Which share of Co replaced by Ni brings the lattice parameter c of TaCo6W (P-6m2) to its target value

Our aim was to locate the share of Co replaced by Ni at which TaCo6W (P-6m2) has a lattice parameter c of 4.1330 Å, allowing a deviation of 0.0004 Å, and we did this through a series of PBE calculations in VASP. Only the settings 0, 5.56, 8.33 and 16.67 % were available for runs, and no values between them have been computed.

At 0 %, the first calculation returned 4.1244 Å.

After the first run, made at an extreme of the range, came out too low, the direction of the search was fixed, and the following run at 8.33 % produced 4.1331 Å.

This lies within the tolerance, so the search ended here after two runs.